## The share of Cl replaced by F at which Cs2InAgCl6 (Fm-3m) reaches a target density

We ask at which share of Cl replaced by F the density of Cs2InAgCl6 (Fm-3m) reaches 5.1 g/cm³, within 0.1 g/cm³. We answer this with PBEsol calculations in VASP. Calculations are available only at 0, 33.3, 66.7, 83.3 and 100 %.

At 33.3 %, the first calculation yields 4.4 g/cm³.
This value is too low. One run does not show the direction, so we try 0 %. It gives 4.2 g/cm³.
The last step went the wrong way. We move to the other side, to 66.7 %. It gives 4.7 g/cm³.
The last step went the right way but not far enough. We continue to 100 %. It gives 5.5 g/cm³.
A linear estimate from the last two runs points to about 83 %. We run the closest available setting, 83.3 %. This yields 5.1 g/cm³.
It matches 5.1 g/cm³ within the tolerance. The search ends after five runs.